# Finding the biaxial strain in the (100) plane that gives AlCuGeSe4 (I-4) a chosen volume per atom

At which biaxial strain in the (100) plane does the volume per atom of AlCuGeSe4 (I-4) reach 23.91 Å³, within 0.05 Å³? Calculations with PET-MAD-S 1.6 in UPET answer this. Calculations are available only at the following settings: -2, -1, 0, +1 and +2 %.

The search begins at 0 %, where the result is 23.47 Å³.

The value so far is too low. Since stretching a crystal usually gives it more volume, the next setting should lie on the side this indicates, so we try +1 %. It gives 23.71 Å³.

Taking the last two runs and joining them with a straight line, we expect the target at roughly +1.8 %. The closest available setting, +2 %, gives 23.93 Å³.

This lies close enough to the target, and we stop here.